Among 15 crystals of two elements, we look for a density of 6.30 g/cm³ within 0.40 g/cm³, computing each candidate with PBE in VASP.

Each candidate comes with a known mean atomic mass, as listed here:

| candidate | mean atomic mass (u) |
|---|---|
| MoSi7 (P1) | 36.57 |
| B3As (Cm) | 26.84 |
| GeSn (I4/mmm) | 95.67 |
| ScS4 (Im-3m) | 34.64 |
| LiBr (wurtzite) | 43.42 |
| TiB5 (P6/mmm) | 16.99 |
| RhN (Imm2) | 58.46 |
| Mg2O (R-3m) | 21.54 |
| TmI4 (P6/mmm) | 135.31 |
| Si4C (I4_1/a) | 24.87 |
| FeB2 (P6/mmm) | 25.82 |
| Ti3Ta5 (Cmmm) | 131.04 |
| W2Si (antifluorite) | 131.92 |
| GaSe4 (Im-3m) | 77.12 |
| MoSi5 (R-3m) | 39.40 |

Earlier results indicate that, among crystals of two elements, the density is mostly higher when the mean atomic mass is higher. We let this guide the search. The first candidate is W2Si, and its density comes out as 13.06 g/cm³. To lower the result, we pick LiBr, whose mean atomic mass is lower at 43.42 u. The calculation gives 2.82 g/cm³. Drawing a straight line through the last two results, we expect the target at a mean atomic mass of about 73.50 u. The nearest candidate left is GaSe4 (77.12 u), which yields 5.33 g/cm³. The last two results define a line that meets the target at a mean atomic mass of roughly 90.14 u. We choose GeSn, with 95.67 u, and get 6.55 g/cm³. This crystal is the one the search looks for, and the search ends after four runs.